We want to find the thickness of a film with (001) faces at which BaTiS4 (C2/c) has a mean nearest-neighbour distance of 2.3076 Å, allowing a tolerance of 0.0004 Å. The calculations use HSE06 in the unnamed code. The calculations are restricted to the following settings: 5.6, 8.3, 11.1 and 13.9 Å.

We begin at 5.6 Å, which yields 2.2996 Å. The starting setting was at one end of the range, and the value it produced is too low. This leaves only settings on one side to try. We therefore continue with 11.1 Å, which yields 2.3084 Å. The target is enclosed by the runs at 5.6 Å and 11.1 Å. A run at 8.3 Å, between these two, yields 2.3075 Å. This is within the tolerance of the target, so the search ends here.

For reference, every run from the preceding steps is collected here in chronological order.

| thickness (Å) | mean nearest-neighbour distance (Å) |
|---|---|
| 5.6 | 2.2996 |
| 11.1 | 2.3084 |
| 8.3 | 2.3075 |